# The in-plane stress of Si2GeO6 (C222) as a function of the biaxial strain in the (010) plane

We determine, through calculations with rigid-ion Morse in LAMMPS, the biaxial strain in the (010) plane at which the in-plane stress of Si2GeO6 (C222) equals 1.70 GPa within 0.40 GPa. Runs were possible at -2, -1, +1 and +2 % and at no other settings, which limits the question to these points.

At +2 %, the initial run gives 3.58 GPa.

The value so far was too high. Because more stretching needs more tensile stress, the next run used +1 %, which gave 1.81 GPa. The value is therefore acceptable, and the search concludes after two runs in total.